### Finding the biaxial strain in the (0001) plane at which Cd3HgSe2S2 (P3m1) reaches a set density

This search looks for the biaxial strain in the (0001) plane at which the density of Cd3HgSe2S2 (P3m1) equals 6.00 g/cm³ within 0.01 g/cm³. Each run is a Stillinger-Weber calculation in LAMMPS. Calculations can be run at 0, +1, +2 and +3 %, but not at values in between or beyond these.

At +1 %, the first calculation yields 5.92 g/cm³. At this point the result was too low. It is known that stretching a crystal usually lowers its density, so the next run used 0 % and gave 6.00 g/cm³. The value is within the tolerance, which completes the search in two runs.